**Adjustment of biaxial strain in the (110) plane to obtain a given density in CuPd (CsCl type)**

The aim is to find the biaxial strain in the (110) plane for which CuPd (CsCl type) has a density of 10.97 g/cm³, to within 0.04 g/cm³. Calculations with PBEsol, carried out in VASP 6.6.1, serve this purpose. Calculations can be performed only at the following settings: -1.5, 0, +1.5 and +3 %.

The starting point is −1.5 %, which gives 11.05 g/cm³. The result so far is too high. The relation that stretching a crystal usually lowers its density determines the side on which the search continues, and the calculation at +1.5 % yields 10.68 g/cm³. With the target bracketed by the runs at −1.5 % and +1.5 %, an intermediate setting of 0 % is tried, giving 10.86 g/cm³. The settings −1.5 % and 0 % are adjacent among those available, and the target of 10.97 g/cm³ lies between their results, yet neither result falls within the tolerance. The closer of the two is −1.5 %, with 11.05 g/cm³. Linear interpolation between the two results places the target at about −0.9 %.